A worked search through crystals that contain iodine for a given band gap

Among 10 crystals that contain iodine, the one with a band gap of 2.4 eV is to be found, to within 0.2 eV. The candidates are calculated one at a time in the unnamed plane-wave code with r2SCAN. Before the search is started, the mean atomic mass is known for every candidate, as shown below.

```
candidate,structure,mean atomic mass (u)
CdI2,P3m1,122
NaI,P6_3/mmc,75
VI,CsCl type,89
GeI4,Pa-3,116
H3C5I2N,Fmm2,30
LaI3,Cmcm,130
CrAuI2,R-3m,126
CdI2,CdI2 type,122
NaSrI3,cubic perovskite,98
Na2IBr,R-3m,63
```

In earlier results for crystals that contain iodine, crystals with a higher mean atomic mass mostly showed a smaller band gap. Candidates are therefore picked with this trend in mind.

First, CdI2 (CdI2 type) is calculated, and a value of 2.9 eV is found. This result is too high, so a crystal with a higher mean atomic mass is chosen next: LaI3, whose mean atomic mass is 130 u. It gives 2.4 eV. This result lies within the tolerance, and the search among the crystals is stopped here after two runs.